# Screening crystals of space group I-42m by elastic constant C12

We set out to find which of 12 crystals of space group I-42m has an elastic constant C12 of 150.3 GPa, within 4.0 GPa, calculating the elastic constant C12 with PBE in the unnamed plane-wave code for one candidate at a time.

Earlier calculations have already given the formation energy for every candidate, and these values are collected in the following table.

\begin{tabular}{lr}
\hline
candidate & formation energy (eV/atom) \\
\hline
MgBe3O4 & -2.61 \\
Na3BiO4 & -1.28 \\
Be3HgO4 & -1.84 \\
Be3CdO4 & -2.09 \\
ZnBe3O4 & -2.32 \\
CdAg2GeSe4 & -0.31 \\
Be3CoO4 & -2.11 \\
Zr2GeSnO8 & -2.45 \\
GaCd2CuS4 & -0.60 \\
CaBe3O4 & -2.50 \\
Li2CdGeSe4 & -0.77 \\
NiPb3P4 & 0.08 \\
\hline
\end{tabular}

Within crystals of space group I-42m, earlier results show the formation energy and the elastic constant C12 moving in opposite directions for the most part, with a higher formation energy mostly meaning a lower elastic constant C12, and this informed the order of the search. The search opened with CdAg2GeSe4, which gave 40.7 GPa. This is too low, so we turned next to a crystal with a lower formation energy, namely Zr2GeSnO8, whose formation energy is −2.45 eV/atom. It gave 150.8 GPa. With this result the sought crystal had been found, and no further candidates were examined.